For ZnSiO3 (R32), we want a mean nearest-neighbour distance of 1.857 Å (within 0.001 Å) and ask which strain along [0001] under uniaxial stress gives it. Calculations with PBE in VASP were used to find out. Our choice was restricted to the settings we could actually run, which were 0, +1.2, +2.4 and +3.6 %.

The run at 0 % comes out at 1.853 Å. So far the value is too low. We know that stretching a crystal usually moves its atoms apart, so the next step was +2.4 %, which gave 1.861 Å. Following a straight line through the two latest points, the target should be at roughly +1.2 %. At +1.2 %, the closest setting available, we get 1.857 Å. This meets the target of 1.857 Å within the tolerance, which ends the search.